Among 12 crystals that contain strontium, we looked for a crystal whose band gap came to 2.698 eV, to within 0.100 eV, running WC in SIESTA for one candidate at a time. Earlier calculations had already given us the formation energy of all the candidates. They are listed here.

| candidate | structure | formation energy (eV/atom) |
|---|---|---|
| SrHfO3 | cubic perovskite | -3.547 |
| Sr3Nb2SnO9 | P-3m1 | -2.773 |
| SrSn2Pb | P4/mmm | -0.480 |
| Sr2TaBiO6 | Pmm2 | -2.631 |
| SrTl | CsCl type | -0.557 |
| SrCaPt3O8 | R3m | -1.518 |
| SrTi2PbO6 | P4mm | -2.923 |
| Sr2CaTe3 | P-3m1 | -1.803 |
| Sr2NbSnO6 | P4/mmm | -2.625 |
| Sr2HfTiO6 | I4/m | -3.575 |
| SrPb3O4 | Pm-3m | -1.541 |
| Sr2Br2O | Cmmm | -2.619 |

We relied on a trend from earlier results for crystals that contain strontium: a higher formation energy mostly came with a smaller band gap.

Our first calculation was for SrSn2Pb and gave a band gap of 0.000 eV. The value was too low. Next came Sr2NbSnO6, a crystal with a lower formation energy (-2.625 eV/atom), and it gave 0.000 eV. To bring the value up, the next pick had a lower formation energy. It was Sr2HfTiO6, whose formation energy was -3.575 eV/atom, and the result was 2.716 eV. That result met the target, and we were done after three runs.